Using UPET and PET-OMat-S, the elastic constant C33 of 12 crystals of space group R-3m is calculated one candidate at a time until a value of 79 GPa within 10 GPa is found.

Listed below is the mean nearest-neighbour distance of every candidate, as known from earlier calculations.

| candidate | mean nearest-neighbour distance (Å) |
|---|---|
| ZrAlC2 | 2.24 |
| GeSnN2 | 2.23 |
| CoRuSi2Ge2 | 2.38 |
| Ca3Mn2O8 | 1.84 |
| InCuTe2 | 2.87 |
| NiSnTe2 | 2.79 |
| TiPtN2 | 2.15 |
| Cu4GeTe5 | 2.77 |
| LaLuH6 | 2.21 |
| Fe2Co3Ni3 | 2.40 |
| Zr2Ru3N5 | 2.16 |
| Al2TeN | 2.40 |

The choice is guided by earlier results for crystals of space group R-3m, in which a larger mean nearest-neighbour distance mostly came with a lower elastic constant C33. A value of 206 GPa is calculated for the first candidate, Ca3Mn2O8. A larger mean nearest-neighbour distance is sought because the last value is too high. The candidate LaLuH6 (2.21 Å) is taken and gives 205 GPa. As the last value lies above the target, Fe2Co3Ni3, with a larger mean nearest-neighbour distance of 2.40 Å, follows. It yields 374 GPa. A step away from the target is seen for Fe2Co3Ni3, against the rule of thumb. The mean nearest-neighbour distance is thus not all that matters. The search is resumed. With the result too high, InCuTe2 is calculated next, as its mean nearest-neighbour distance of 2.87 Å is larger. The value obtained is 84 GPa. The target of 79 GPa is met, so this is the crystal that was looked for.